Matching a required band gap within a set of crystals that contain calcium

Our goal is a crystal with a band gap of 0.829 eV, allowing 0.100 eV either way. There are 16 crystals that contain calcium to choose from, and each calculation, done with LDA in Elk, covers one of them. All crystal structures were first relaxed with PBEsol, and the calculations were then done on those structures. For every candidate the mean atomic mass is already known. Here it is:

```
candidate         structure  mean atomic mass (u)
CaMgAsBr               Pmm2                 54.80
Ca4SbPO                I4mm                 47.01
CaAuAs             P6_3/mmc                103.99
SrCaO2               P4/mmm                 39.92
CaTl              CsCl type                122.23
CaCu5                P6/mmm                 59.63
CaTe              rock salt                 83.84
CaSe              rock salt                 59.52
CaCl2                  Pnnm                 36.99
CaZrO3     cubic perovskite                 35.86
Na3CaYTe4             P-43m                 78.71
CaTaO3     cubic perovskite                 53.80
Ca3Pb            Cu3Au type                 81.86
CaS               rock salt                 36.07
CaGaGeH                P3m1                 45.86
Ca3AsN                 Pnma                 41.83
```

Earlier results for crystals that contain calcium show that those with a higher mean atomic mass mostly have a smaller band gap. We use this to guide the choice.

1. First up is CaAuAs, with a result of 0.000 eV.
2. Being below the target, the result points to a lower mean atomic mass. For Ca3Pb (mean atomic mass 81.86 u), the calculation gave 0.000 eV.
3. This is too low, so a crystal with a lower mean atomic mass is chosen next: CaCu5, with a mean atomic mass of 59.63 u. It gives 0.000 eV.
4. Since the result is too low, CaGaGeH comes next. Its mean atomic mass of 45.86 u is lower. The calculation gives 0.247 eV.
5. This is too low, so a crystal with a lower mean atomic mass is chosen next: CaS, with a mean atomic mass of 36.07 u. It gives 2.081 eV.
6. From the last two results, a straight line points to a mean atomic mass of about 42.75 u. Among those left, Ca3AsN is closest with 41.83 u. The calculation gives 0.775 eV.

That matches the target of 0.829 eV, so the search ends with this crystal.